Target band gap of LiCl (rock salt) and the corresponding biaxial strain in the (001) plane

Calculations with LDA in Elk 10.4.9 were used to find the biaxial strain in the (001) plane at which LiCl (rock salt) attains a band gap of 5.879 eV, within 0.020 eV. The structures used had been relaxed beforehand with PBEsol. Results can be obtained at 0, +1.2, +2.4 and +3.6 %, and at no other settings.

Initially, a value of 6.223 eV was obtained at 0 %. With the first run placed at the end of the range and its value found to be too high, the settings on one side were excluded. The calculation at +2.4 % followed and gave 5.992 eV. By a linear estimate, the target is reached at about +3.6 %. The run at the nearest setting, +3.6 %, yielded 5.881 eV. With this, the target was reached to within the tolerance after three runs in total.

The runs described above are listed in the following table in the order in which they were performed.

```json
[
  {"strain (%)": 0, "band gap (eV)": 6.223},
  {"strain (%)": 2.4, "band gap (eV)": 5.992},
  {"strain (%)": 3.6, "band gap (eV)": 5.881}
]
```